The search concerns HgO (rock salt) and asks which pressure brings its lattice parameter a to 4.722 Å, within 0.007 Å. The answer is obtained from r2SCAN calculations in GPAW. Calculations are available only at 0, 4, 8, 12 and 16 GPa.

The search begins at 0 GPa, where the result is 4.874 Å.

So far the result is too high. It is known that pressure usually shortens the lattice parameters. The search therefore moves to 8 GPa, and the result there is 4.790 Å.

A linear estimate from the last two runs places the target at about 14.5 GPa. The run is made at 16 GPa, the nearest available setting, and gives 4.724 Å.

This lies within the tolerance, and no further runs are required.